The task is to determine at which thickness of a film with (010) faces the minimum direct gap of TiO2 (Pnma) comes to 3.448 eV within 0.030 eV. Each run is a PBE calculation in Quantum ESPRESSO 7.5. The setting cannot be varied freely here, because results can be obtained at 3.8, 5.7, 7.5 and 9.4 Å and at no other values.

Our first run is made at 7.5 Å, and it gives 3.286 eV.

The value is below the target. Since one run alone does not show the direction, we try 3.8 Å next and obtain 3.612 eV.

With the target bracketed by the runs at 3.8 Å and 7.5 Å, we take 5.7 Å as the next setting and find 3.466 eV.

This is within the tolerance of the target, so the search ends here.

For reference, every run from this exercise is collected in the following table in the order it was carried out.

| thickness (Å) | minimum direct gap (eV) |
|---|---|
| 7.5 | 3.286 |
| 3.8 | 3.612 |
| 5.7 | 3.466 |